Goal: a band gap of 1.66 eV, with a tolerance of 0.09 eV. Candidates: 12 crystals of space group I-42d. Method: PBEsol in FLEUR MaX-R8.1, one crystal per run. All crystals were relaxed with r2SCAN first. Known in advance, the mean atomic mass of each candidate is listed below:

| candidate | mean atomic mass (u) |
|---|---|
| MgSiP2 | 28.58 |
| Sn3Bi | 141.28 |
| LiGaTe2 | 82.97 |
| AlCuS2 | 38.66 |
| InSn3 | 117.74 |
| MgSiAs2 | 50.56 |
| MgSiN2 | 20.10 |
| LiInS2 | 46.47 |
| CdGeAs2 | 83.72 |
| GeSn3 | 107.19 |
| Be2TeSe | 56.15 |
| ZnGeP2 | 49.99 |

For crystals of space group I-42d, a higher mean atomic mass has mostly come with a smaller band gap in earlier results, and the choice uses this.

The first candidate is MgSiN2. Its band gap comes out as 3.36 eV.

Too high. A crystal with a higher mean atomic mass comes next: LiGaTe2, at 82.97 u. It gives 1.67 eV.

That matches 1.66 eV within the tolerance, so this is the crystal.